The aim is to identify one of 12 crystals of space group R3 with a band gap of 3.47 eV, accurate to 0.10 eV, and PBE calculations in ABINIT are carried out candidate by candidate. The table below lists the volume per atom of each candidate, taken from earlier calculations.

<table>
<tr><th>candidate</th><th>volume per atom (Å³)</th></tr>
<tr><td>MgZnGe2O6</td><td>10.198</td></tr>
<tr><td>Al5GaN6</td><td>10.836</td></tr>
<tr><td>Li2ZrMoO6</td><td>11.029</td></tr>
<tr><td>ScAl2GaO6</td><td>9.816</td></tr>
<tr><td>Li2SnTeO6</td><td>10.787</td></tr>
<tr><td>Zr3Si3N8</td><td>12.034</td></tr>
<tr><td>Ru4Si3Ge</td><td>13.631</td></tr>
<tr><td>Al4Pt3Rh</td><td>14.660</td></tr>
<tr><td>K2BiSbO6</td><td>17.068</td></tr>
<tr><td>Al5InN6</td><td>11.441</td></tr>
<tr><td>AlBi3O6</td><td>14.639</td></tr>
<tr><td>NaTeH6O6F</td><td>9.866</td></tr>
</table>

Earlier results for crystals of space group R3 show that those with a larger volume per atom mostly have a smaller band gap, and this trend guided the choice of candidates.

The first calculation, for Al5InN6, returns 2.84 eV.

Because the last value is too low, MgZnGe2O6 is chosen next for its smaller volume per atom of 10.198 Å³, yielding 2.79 eV.

With MgZnGe2O6 the search moves away from the target, which indicates that the volume per atom alone does not decide the outcome. As the result falls short of the target, the search turns to a crystal with a smaller volume per atom, namely ScAl2GaO6 (9.816 Å³), and obtains 4.27 eV.

Too high a result leads next to NaTeH6O6F, whose volume per atom of 9.866 Å³ is larger, and the calculation gives 3.44 eV.

This value matches the target of 3.47 eV within the tolerance, so this crystal is the one sought.